Here we search 10 crystals that contain nitrogen for a density of states near the Fermi level of 0.26 states/eV per atom, allowing 0.01 states/eV per atom. The calculations use LDA in SIESTA 5.4.2 and treat one candidate at a time. All structures had first been relaxed with PBE+D3(BJ), and the calculations were then done on those structures.

Each candidate comes with a known mean atomic mass, listed here.

```
candidate,structure,mean atomic mass (u)
Al2PN,P3m1,25
B2PN,P3m1,17
TaMoN2Cl2,P-6m2,63
CaTe3N,R-3,87
Al2B2PN3,R3m,19
Ga2PN,P3m1,46
WMoBr2N2,P-6m2,78
Ca2N,R-3m,31
Al4As2PN,Pmm2,38
LiVNCl,P-6m2,27
```

Earlier results for crystals that contain nitrogen show that those with a higher mean atomic mass mostly have a higher density of states near the Fermi level. We use this to guide the choice of candidates.

We begin with Ca2N, which gives 0.29 states/eV per atom.

The result is above the target. We therefore choose a candidate with a lower mean atomic mass, namely LiVNCl at 27 u, and obtain 0.53 states/eV per atom.

Against our rule of thumb, LiVNCl takes us away from the target. Other factors besides the mean atomic mass must matter, and we proceed with the search. We are above the target, and a crystal with a lower mean atomic mass comes next: B2PN, at 17 u. Its result is 0.17 states/eV per atom.

A linear estimate gives a mean atomic mass of about 20 u. Among the remaining candidates, Al2B2PN3 comes closest at 19 u. It gives 0.07 states/eV per atom.

For Al2B2PN3, the value went the wrong way, contrary to the rule of thumb. The mean atomic mass evidently does not decide everything, and the search goes on. We are below the target, and a crystal with a higher mean atomic mass comes next: Al2PN, at 25 u. Its result is 0.26 states/eV per atom.

Al2PN meets the target with 0.26 states/eV per atom, against 0.26 states/eV per atom, after five runs.